**AlGaO3 (Cm): setting the volume per atom by biaxial strain in the (001) plane**

Goal: find the biaxial strain in the (001) plane at which AlGaO3 (Cm) has a volume per atom of 9.808 Å³ within 0.030 Å³, using PBEsol calculations in VASP 6.6.1. Sampling is restricted to -4.5, -3, -1.5 and 0 %, with nothing in between.

A first calculation at -4.5 % returns 9.446 Å³. So far the result is too low. Because stretching a crystal usually gives it more volume, the search turns to -1.5 %. The run there gives 9.799 Å³. The target of 9.808 Å³ is met within the tolerance, and the search is complete after two runs.